# Target in-plane stress of Ga7Te10 (R32): scan in biaxial strain in the (0001) plane

At which biaxial strain in the (0001) plane does Ga7Te10 (R32) reach an in-plane stress of 0.335 GPa, within 0.070 GPa? This is determined by calculations with PBE in GPAW. Runs exist for -2, -1, +1 and +2 % only. Other settings are not covered.

A first calculation at -1 % gives -0.359 GPa.

+1 % is chosen next. The value so far is too low, and more stretching needs more tensile stress. The run with +1 % gives 0.320 GPa.

This value meets the target within the tolerance, and the search is finished after two runs.